Which share of Se replaced by S gives BiSbTe2Se (R3m) a mean nearest-neighbour distance of 3.0121 Å within 0.0030 Å? Runs with LDA in SIESTA answer this. Runs are possible only at 0, 33.3, 66.7 and 100 %.

First run at 33.3 % gives 2.9833 Å. The value is too low, and the direction is not yet known. A second run at 0 % gives 3.0120 Å. That matches 3.0121 Å within tolerance, and the search stops here, after two runs.